# Progress on finding the biaxial strain in the (001) plane that gives PbSe (rock salt) the wanted volume per atom

At what biaxial strain in the (001) plane does the volume per atom of PbSe (rock salt) come to 29.331 Å³, within 0.100 Å³? To answer this, we ran calculations with r2SCAN in GPAW at a sequence of settings. Our runs are restricted to -2, -1, 0, +1 and +2 %, which means any answer must come from among these points.

Our starting point was −1 %, where the calculation gave 28.837 Å³.

The value obtained so far was too low, and since stretching a crystal usually gives it more volume, the search moved to 0 %, which gave 29.362 Å³.

That is close enough to the target of 29.331 Å³, and no further runs were needed.

By interpolation between the runs, exactly 29.331 Å³ corresponds to a setting of about −0.06 %.